Suppose we want the minimum direct gap of ZnO (wurtzite) to be 3.21 eV, give or take 0.01 eV. What strain along [0001] under uniaxial stress is needed? Calculations with PBE0@PBE, using GPAW 26.7.0, will tell us. A separate method, PBE, was used to relax the crystal structures before these calculations were run. You cannot pick any setting you like, though. A run can be carried out at -2, -1, 0, +1 and +2 % only.

The first run, at 0 %, gives 3.17 eV. That is too low, and a single run cannot tell us which way to go, so we make a second run at -1 %. It gives 3.19 eV. If we draw a straight line through the last two results, it meets the target at roughly -2.0 %. We therefore run at -2 %, the closest available setting, and get 3.22 eV. That falls within the tolerance, and the search is complete.

The table below lists every run described above, in the order in which they were carried out.

| strain (%) | minimum direct gap (eV) |
|---|---|
| 0 | 3.17 |
| -1 | 3.19 |
| -2 | 3.22 |